## Crystals of two elements: screening for a target density

We calculate the density of 9 crystals of two elements one by one with GFN1-xTB in tblite 0.8.0 until one reaches 4.13 g/cm³ within 0.10 g/cm³.

The following table gives the known mean atomic mass for each candidate.

| candidate | structure | mean atomic mass (u) |
|---|---|---|
| Ge2Sn | C2/m | 87.99 |
| VC | P6_3/mmc | 31.48 |
| Ge3Sn5 | P-43m | 101.43 |
| Ge7Sn | R3m | 78.39 |
| SiGe2 | Cmcm | 57.78 |
| Si3C5 | P-43m | 18.04 |
| Si7Sn | Pm | 39.41 |
| SiGe3 | P-4m2 | 61.49 |
| AlW6 | Fmmm | 161.43 |

Earlier results for crystals of two elements show that those with a higher mean atomic mass mostly have a higher density, and this guides the choice.

1. The first candidate is Si3C5, and its density comes out at 3.10 g/cm³.
2. The result is too low, so we move to a crystal with a higher mean atomic mass: Si7Sn, with 39.41 u. It gives 2.85 g/cm³.
3. The result for Si7Sn moves away from the target, against the rule of thumb, so mean atomic mass does not decide everything. We continue the search. We are below the target and move to a higher mean atomic mass: SiGe3, at 61.49 u, yields 4.31 g/cm³.
4. A linear estimate from the last two results suggests a mean atomic mass of roughly 58.77 u. The closest remaining candidate is SiGe2, with 57.78 u, whose calculation yielded 4.08 g/cm³.

The result identifies this crystal as the one sought, which completes the search.